**Search among films with (10-10) faces that contain arsenic for a specified ionisation energy**

This entry records the search for a crystal, among 12 films with (10-10) faces that contain arsenic, with an ionisation energy of 5.331 eV, within 0.100 eV. The ionisation energy is calculated with PBEsol in GPAW 26.7.0, one candidate at a time.

Previous calculations give the following values of the mean nearest-neighbour distance for the candidates.

```
candidate           crystal structure                     film  mean nearest-neighbour distance (Å)
K2Sn2AsP(10-10)                     –    7 Å, P at the surface                               2.8014
CaAs(10-10)                     P-62m                    4.5 Å                               2.6859
KSnAs(10-10)                   P6_3mc                    3.6 Å                               2.7818
In3Sb2As(10-10)                     –  12 Å, As at the surface                               2.7140
Ga3Sb2As(10-10)                     –  11 Å, As at the surface                               2.5414
InAs(10-10)                  wurtzite                   11.2 Å                               2.6025
Ga6SbAs5(10-10)                  P31m                    6.1 Å                               2.4583
K2Sn2SbAs(10-10)                    –   7 Å, Sb at the surface                               2.9095
AlGa3In2As6(10-10)               P31m                   18.4 Å                               2.4779
GaAs(10-10)                  wurtzite                    6.9 Å                               2.4208
AlAs(10-10)                  wurtzite                   10.4 Å                               2.4251
K2HgAs(10-10)                P6_3/mmc                    9.0 Å                               3.0896
```

In earlier results for films with (10-10) faces that contain arsenic, those with a larger mean nearest-neighbour distance have, for the most part, a lower ionisation energy. The selection of candidates takes this into account.

For the first candidate, KSnAs(10-10), the calculation yields 4.319 eV. This lies below the target. With its smaller mean nearest-neighbour distance of 2.6025 Å, InAs(10-10) is calculated next and gives 4.885 eV. A straight line through the last two results puts the target at a mean nearest-neighbour distance of about 2.4612 Å. Among the remaining candidates, Ga6SbAs5(10-10) comes nearest, with 2.4583 Å, and it gives 5.203 eV. With the value too low, AlAs(10-10) is chosen next for its smaller mean nearest-neighbour distance of 2.4251 Å. The calculation returns 5.380 eV. This lies within the tolerance around the target of 5.331 eV, so this crystal is the one sought. The search required four runs.